# What biaxial strain in the (001) plane gives Mg3CdO4 (Pm-3m) the birefringence we are after

The question is simple: for which biaxial strain in the (001) plane does the birefringence of Mg3CdO4 (Pm-3m) come to 0.0165, within a margin of 0.0020? Calculations with PBEsol in VASP supply the answer. Any answer has to come from a short list, since runs are available at -2, -1, 0, +1 and +2 % and nowhere in between.

Starting at 0 %, we obtain 0.0000. This is below the target, but one run alone cannot say in which direction to move. A second run at +2 % gives -0.0150. Drawing a straight line through the two most recent results puts the target near -2.2 %. We run at -2 %, the closest setting on offer, and get 0.0152. That meets the target: at -2 %, the result is 0.0152, close enough to 0.0165, after three runs.